**Which biaxial strain in the (10-10) plane gives AlBN2 (P3m1) the desired Poisson's ratio**

Target: a Poisson's ratio of 0.2768 for AlBN2 (P3m1), within 0.0020. Setting: biaxial strain in the (10-10) plane. Method: PBEsol in Quantum ESPRESSO. Calculations are available only at -2.4, -1.2, 0, +1.2 and +2.4 %.

A first run at 0 % yields 0.2641. This falls short of the target. A single run gives no direction. At +1.2 %, the result is 0.2556.

Wrong direction. The next setting, −2.4 %, lies on the other side and gives 0.2891. A linear estimate from the last two runs gives about −1.1 %. We run at −1.2 %, the closest setting, and obtain 0.2754. The result lies within the tolerance. The search ends after four runs.